## Adjusting biaxial strain in the (001) plane to reach a chosen density in TiCrCo4 (F-43m)

Question: at which biaxial strain in the (001) plane does the density of TiCrCo4 (F-43m) reach 7.80 g/cm³, within 0.01 g/cm³? Calculations with PBE in GPAW are used to find out. The available settings are -2.25, -1.5, -0.75 and 0 %, and no others can be run.

First run at -2.25 %: 7.84 g/cm³. Current value too high. As stretching a crystal usually lowers its density, -0.75 % is the setting to try now. It gives 7.71 g/cm³. On a linear estimate the target lies at about -1.79 %. The closest setting that can be run is -1.5 %: 7.78 g/cm³. Search ends without a match. -2.25 % and -1.5 % are adjacent settings, and 7.80 g/cm³ falls between their results. Neither is within the tolerance. The nearer one is -1.5 %, with 7.78 g/cm³. Linear interpolation puts the target at about -1.75 %.